Screening crystals that contain selenium for a target minimum direct gap

Among 11 crystals that contain selenium, one with a minimum direct gap within 0.1 eV of 0.6 eV is sought. Calculations are performed with PBE+D3(BJ) in VASP 6.6.1 for a single candidate at a time.

The candidates and their mean nearest-neighbour distance, as known from earlier calculations, are given in the table below.

| candidate | structure | mean nearest-neighbour distance (Å) |
|---|---|---|
| InBiSe3 | R3m | 2.798 |
| Sb4Te4SeS | Pm | 2.898 |
| Mo2SeS3 | Imm2 | 2.419 |
| Zr2Se3S | Cm | 2.618 |
| Ga8Te3Se3S2 | P3m1 | 2.480 |
| In4Se3S | P-6m2 | 2.630 |
| W4Se5S3 | Pm | 2.461 |
| GeSbSe | Pnna | 2.488 |
| HgSe | P3_221 | 2.564 |
| Mo2TeSe2S | P2_1/m | 2.492 |
| Mo4TeSe4S3 | Pm | 2.469 |

Since earlier results for crystals that contain selenium show a smaller minimum direct gap mostly where the mean nearest-neighbour distance is larger, the candidates are chosen with this in view. The first candidate is Mo4TeSe4S3, with a calculated minimum direct gap of 1.1 eV. This is too high, so a crystal with a larger mean nearest-neighbour distance is taken next. The choice is In4Se3S, with a mean nearest-neighbour distance of 2.630 Å, and it gives 0.3 eV. The last two results, joined by a straight line, point to a mean nearest-neighbour distance of about 2.570 Å. Calculation for the nearest remaining candidate, HgSe with 2.564 Å, returns 0.7 eV. Accordingly, this is the crystal sought, and the search is concluded.